Using MACE and MACE-MPA-0, we search for the strain along [0001] under uniaxial stress at which HfB2 (P6/mmm) reaches a density of 11.20 g/cm³ within 0.01 g/cm³. Calculations are available only at the following settings: -1.6, -0.8, 0, +0.8 and +1.6 %.

A first calculation at +0.8 % returns 11.04 g/cm³.

So far the result is too low. We know that stretching a crystal usually lowers its density. Following that, the next run uses 0 % and yields 11.09 g/cm³.

Fitting a straight line to the last two results puts the target at roughly -1.76 %. Running at -1.6 %, the nearest setting, gives 11.20 g/cm³.

That value lies close enough to the target of 11.20 g/cm³, and the search stops after three runs.